This section searches 12 crystals of space group P4/mmm for a band gap of 1.50 eV, with a tolerance of 0.20 eV. The band gap of each candidate is computed in turn with CP2K at the PBE+D3(BJ) level. All structures used here had previously been relaxed with PBEsol. For all candidates the mean atomic mass is known in advance. The values are:

```
candidate   mean atomic mass (u)
Cs2AuSbCl6                  79.7
BaNa2BrN                    55.4
Cs2AuSbI6                  134.6
SrZnF4                      38.2
Li2HCl                      12.6
Rb4HCl3                     56.2
NaAgF2                      42.2
KBr2Cl                      58.6
Cs2AuSbBr6                 106.4
Mg6SbPN2                    32.7
CsRbSr2I6                  115.5
Cs2LiAlI6                  106.1
```

Earlier results for crystals of space group P4/mmm show that those with a higher mean atomic mass mostly have a smaller band gap. This was used to guide the choice.

The search begins with Li2HCl, which gives 4.27 eV. Since the value is too high, the next candidate should have a higher mean atomic mass. Cs2AuSbCl6 (79.7 u) is chosen and gives 0.00 eV. A straight line through the last two results puts the target at a mean atomic mass of about 56.1 u. Of the candidates left, Rb4HCl3 comes nearest, with 56.2 u, and it gives 3.31 eV. From the last two results, a linear estimate gives roughly 69.1 u for the mean atomic mass. The candidate left that comes nearest is KBr2Cl (58.6 u). It gives 1.41 eV. Since the result agrees with 1.50 eV, this crystal is the one that was looked for.